# Finding the biaxial strain in the (100) plane that gives TiMo7 (Cmmm) a set mean nearest-neighbour distance

The biaxial strain in the (100) plane is sought at which the mean nearest-neighbour distance of TiMo7 (Cmmm) comes to 2.7115 Å (tolerance 0.0010 Å). Method: EAM in LAMMPS. The available settings are -3, -2, -1 and 0 %, and no others.

At 0 %: 2.7194 Å. So far the value is too high, and stretching a crystal usually moves its atoms apart. This points to -1 %, giving 2.7112 Å. This is within the tolerance of the target, so the search ends. By interpolation, exactly 2.7115 Å corresponds to about -0.96 %.